Here the goal is a minimum direct gap of 7.313 eV for Li2SiO3 (Cmc2_1), to within 0.008 eV, by adjusting the strain along [010] under uniaxial stress. I did the calculations with HSE06@PBE in GPAW. The structures were relaxed beforehand with PBEsol, not with the method used for these values. For this I'm restricted to runs at 0, +1.2, +2.4 and +3.6 %.

My first run was at +3.6 %, which gives 7.287 eV.

A run at one limit of the range gave a value that is too low. The search can only move inward from there. Next comes +2.4 %, with a result of 7.329 eV. Between the neighbouring settings +2.4 % and +3.6 %, the result crosses 7.313 eV, yet both miss the tolerance. The best I have is +2.4 %, at 7.329 eV. If you draw a straight line between the two, it reaches 7.313 eV at about +2.9 %.